Search among crystals of space group P1 for a prescribed band gap

The search covers 9 crystals of space group P1, with the aim of finding a band gap of 3.035 eV (tolerance 0.100 eV). Candidates were calculated one after another with PBEsol in Quantum ESPRESSO 7.5.

The formation energy of each candidate, taken from earlier calculations, is listed below.

```
candidate,formation energy (eV/atom)
Zn4Si2GeSnN8,-0.5340
La3Y3TaNbSe14,-1.4806
Li2ZnGeTe2Se2,-0.6031
Ga5SbAs2N2,-0.1869
Zn4SiGe2SnN8,-0.4027
Y2Al3GaN6,-1.3852
Cd12TeSeS10,-0.5883
AlGa3Pb2O8,-1.8908
HfSiGe4Sn2O16,-1.9018
```

Within crystals of space group P1, earlier results link a higher formation energy to a smaller band gap in most cases. The candidates were chosen on this basis.

For Li2ZnGeTe2Se2, the first candidate, the calculated band gap is 1.266 eV.

This is below the target, so a crystal with a lower formation energy was chosen next: La3Y3TaNbSe14, whose formation energy is −1.4806 eV/atom. It gives 0.647 eV.

La3Y3TaNbSe14 moved the result away from the target. The formation energy thus does not fully govern the outcome, and the search was continued. Since the value falls short of the target, HfSiGe4Sn2O16 was taken next because of its lower formation energy of −1.9018 eV/atom. The result is 3.037 eV.

The result matches the target of 3.035 eV within the tolerance, so this is the crystal sought.